The aim is to find, among 11 films with (010) faces, a crystal whose net spin moment per atom is within 0.060 μB of 0.486 μB. Each candidate is calculated in turn with PBE in GPAW. The table lists the density of states near the Fermi level of each candidate from previous calculations.

```
candidate	crystal structure	film	DOS within 0.2 eV of the Fermi level (states/eV per atom)
NbMnP(010)	Pnma	3.6 Å	0.78
FeCo2Pt3(010)	C2/m	5.7 Å	1.19
TiPtSi2(010)	–	7 Å, Ti at the surface	0.71
TiCrO4(010)	Cmmm	6.5 Å	0.33
Fe3Sb4As2(010)	–	10 Å, As at the surface	0.78
Al3CoNi2(010)	Cmmm	12.3 Å	0.57
TiMoSi2(010)	–	8 Å, Mo at the surface	0.77
NbMnB2(010)	Amm2	6.4 Å	0.63
ZrHfTi2Si4(010)	–	10 Å, Zr at the surface	0.64
Co2Rh(010)	Immm	9.0 Å	1.39
CrFeTe2(010)	Imm2	5.7 Å	0.68
```

For films with (010) faces, earlier results indicate that the net spin moment per atom is mostly larger where the density of states near the Fermi level is higher. This guides the choice.

We start with TiCrO4(010), whose net spin moment per atom comes out as 0.333 μB. Too low. The next candidate has a higher density of states near the Fermi level: Al3CoNi2(010), at 0.57 states/eV per atom, gives 0.000 μB. Against the rule of thumb, Al3CoNi2(010) moved the result away from the target. The density of states near the Fermi level is evidently not the only factor, and the search goes on. Being too low, the result calls for a higher density of states near the Fermi level. NbMnP(010), with 0.78 states/eV per atom, gives 0.545 μB. The search therefore ends here, with this crystal as the one sought.